For ScGa3In2N6 (Cm), the aim is to find the share of Ga replaced by Al at which the volume per atom comes to 13.639 Å³ within 0.030 Å³. Calculations with PBE, carried out in VASP, settle the matter. The search is confined to the settings 0, 33.3, 66.7 and 100 %, since these are the only ones at which a run can be made.

A first calculation at 66.7 % yields 13.177 Å³.

This is too low, and since a single run does not show which way to go, a second run is made at 0 %. It gives 13.630 Å³. This lies within the tolerance, and the search ends here.